Finding the biaxial strain in the (100) plane that gives Zn2Al3InO8 (Cm) a target volume per atom

The task is to find the biaxial strain in the (100) plane that gives Zn2Al3InO8 (Cm) a volume per atom of 10.613 Å³, to within 0.030 Å³. The runs use PBE in VASP. Calculations are available only at the following settings: -4.5, -3, -1.5 and 0 %.

The search begins at 0 %, with a result of 10.804 Å³. So far the result is too high. It is known that stretching a crystal usually gives it more volume. The search therefore continues with -1.5 % and obtains 10.596 Å³. This lies within the tolerance of the target, so the search ends after two runs. Interpolating between the runs puts the exact value of 10.613 Å³ at about -1.38 %.